# Looking for a crystal with a chosen density among crystals of three elements

In this part I wanted to find out which of 12 crystals of three elements has a density of 4.580 g/cm³, within 0.200 g/cm³. I calculated the density for one candidate at a time with PET-MAD-S 1.6+D3(BJ) in UPET 0.3.1. The table below lists the mean atomic mass of each candidate, which was already known.

| candidate | mean atomic mass (u) |
|---|---|
| ZnCo2S4 (spinel) | 44.5 |
| Hf5Se4S6 (P-3m1) | 93.4 |
| MgZn3O4 (P-43m) | 35.6 |
| In4SeS3 (P3m1) | 79.3 |
| Ca3Sc2N4 (C2/c) | 29.6 |
| GaAlAs2 (R3m) | 61.6 |
| Ga2CdS4 (spinel) | 54.3 |
| GaIn2As3 (Imm2) | 87.4 |
| SbSeI (Pnma) | 109.2 |
| PdPtTe4 (P2_1/c) | 135.3 |
| KScS2 (R-3m) | 37.0 |
| Bi5SbTe6 (P3m1) | 161.0 |

For crystals of three elements, earlier results suggest that the density is mostly higher when the mean atomic mass is higher. I used this rule to pick candidates.

For KScS2, the first candidate, I got a density of 2.733 g/cm³.

The value was too low. I therefore picked In4SeS3, with a higher mean atomic mass of 79.3 u, and got 4.863 g/cm³.

Using the last two results for a linear estimate, I expected the target at a mean atomic mass of about 73.7 u. Among the remaining crystals, GaAlAs2 with 61.6 u was the nearest, and its result was 4.546 g/cm³.

I reached the target with GaAlAs2 at 4.546 g/cm³, after three runs.